The task: among 10 single layers that contain sulfur, find one with an in-plane Young's modulus of 78.1 N/m, within 1.0 N/m. Each candidate is calculated in turn with PBE in VASP.

We start from earlier calculations. They give the following mean nearest-neighbour distance for the candidates.

```
candidate,mean nearest-neighbour distance (Å)
In2SeS,2.617
ScBiTe2S,2.854
Sn2SeS3,2.625
VS2,2.364
TaWSeS3,2.459
Hf3Te2SeS3,2.642
NbTeS,2.591
HfSeS,2.596
PtSnS4,2.437
GeSnS4,2.474
```

For single layers that contain sulfur, earlier results help. When the mean nearest-neighbour distance is larger, the in-plane Young's modulus is mostly lower. The choice follows this trend.

First up: Sn2SeS3, with an in-plane Young's modulus of 62.4 N/m. Below target, so the search turns to a smaller mean nearest-neighbour distance. GeSnS4 has 2.474 Å and gives 71.9 N/m. Linear estimate: mean nearest-neighbour distance near 2.375 Å. Of the remaining crystals, VS2 is closest (2.364 Å). The calculation gives 92.6 N/m. A straight line through the last two results puts the target at a mean nearest-neighbour distance of about 2.441 Å. Of those left, PtSnS4 comes nearest, at 2.437 Å. It gives 77.2 N/m. This is within the tolerance. It is the crystal we were looking for.